Selecting from crystals that contain sulfur by bulk modulus

The question is which of 13 crystals that contain sulfur has a bulk modulus of 168.0 GPa, within 4.0 GPa. The bulk modulus is calculated for one candidate at a time with PBEsol in VASP. The following table gives, for each candidate, the volume per atom taken from earlier calculations.

| candidate | structure | volume per atom (Å³) |
|---|---|---|
| IrSbS | P2_13 | 18.2 |
| Ga4Te2Se3S | Cm | 27.4 |
| Mg3Be2Se4S | I-4m2 | 21.4 |
| La3YS4 | Pm-3m | 23.5 |
| ZrS | WC type | 17.3 |
| Hf4Si3GeS4 | I-42m | 16.3 |
| Ge2SeS | R-3m | 20.2 |
| Zn2Cd2TeS3 | P3m1 | 24.0 |
| Al3S4 | Fd-3m | 17.8 |
| MgCdSnS3 | P3m1 | 20.4 |
| Be4SO3 | P-43m | 8.6 |
| ZnCdHgS3 | P3m1 | 23.1 |
| Mg6Te4SeS | C2/m | 23.4 |

The choice of the next candidate is guided by earlier results for crystals that contain sulfur, in which a larger volume per atom is mostly accompanied by a lower bulk modulus.

The first calculation concerns Ga4Te2Se3S. Its bulk modulus comes out at 24.6 GPa. The result lies below the target. Moving to a smaller volume per atom, the next candidate is Hf4Si3GeS4 (16.3 Å³), which gives 146.7 GPa. Since the value falls short of the target, the next candidate should have a smaller volume per atom. The calculation for Be4SO3, whose volume per atom is 8.6 Å³, gives 167.3 GPa. This lies within the tolerance, and the crystal is accordingly the one being looked for.